This section reports on a search for the pressure at which PbTe (rock salt) attains a volume per atom of 34.0 Å³, with a tolerance of 0.1 Å³. All runs use LDA in the unnamed plane-wave code. It should be noted that results can be obtained only at -2, 0, 0.9 and 2.1 GPa.

The initial run was made at 0 GPa and produced 32.5 Å³.

Because pressure lowers the volume per atom, a value that is too low indicates which side of the range to pursue. The run at -2 GPa was chosen on that basis and yields 34.0 Å³. This value agrees with the target of 34.0 Å³ within the tolerance, and the search ends here.